Target volume per atom: a search over crystals of three elements

Target: a volume per atom of 9.63 Å³, within 0.70 Å³, among 15 crystals of three elements. Candidates are computed one by one using PBEsol in Quantum ESPRESSO 7.5. The mean atomic mass is already known for all candidates:

```
candidate         structure  mean atomic mass (u)
TiZnPd2              P4/mmm                  81.5
ScTi3C4                Cmmm                  29.6
TiGaO3     cubic perovskite                  33.1
Cs2Pd3Se4              Fmmm                 100.1
VWC                    P3m1                  82.3
Zn2CdO3                  Cm                  48.5
TaTlPt         half-Heusler                 193.5
Na2MnO2               P-3m1                  26.6
Hg4SeS3               P-43m                 122.2
BaBiO3                  R-3                  78.9
TiCrN2                Fd-3m                  32.0
Al2SiO5                 P-1                  20.3
CrMoO6               P4/mmm                  30.5
Al3InSb4              Pm-3m                  85.4
LaZnGa                P-6m2                  91.3
```

The choice is guided by earlier results for crystals of three elements: where the mean atomic mass is higher, the volume per atom is mostly larger.

For Zn2CdO3, the first candidate, the result is 13.14 Å³.

Too high. Next is Al2SiO5, with the lower mean atomic mass of 20.3 u, giving 9.27 Å³.

That is within tolerance. This crystal is the one looked for, and the search ends.